# Determination of the strain along [0001] under uniaxial stress at which LaAgO2 (R-3m) attains a specified volume per atom

The strain along [0001] under uniaxial stress at which the volume per atom of LaAgO2 (R-3m) reaches 18.82 Å³, within 0.01 Å³, is sought. It is determined by calculations with LDA in CP2K 2026.2. The available settings are restricted to -2, -1, 0, +1 and +2 %.

The initial run is carried out at 0 % and gives 18.72 Å³. Because stretching a crystal usually gives it more volume, a value that is too low indicates on which side the search should continue. Accordingly, +1 % is tried next, and 18.78 Å³ is obtained. A straight line through the last two runs reaches the target at about +1.7 %. The nearest available setting, +2 %, gives 18.84 Å³. A setting that meets the tolerance is not found. The target, 18.82 Å³, is bracketed by the results for the neighbouring settings +1 % and +2 %. The closer of these is +2 %, which gives 18.84 Å³. An estimate of about +1.7 % for the setting that would reach the target is obtained by linear interpolation.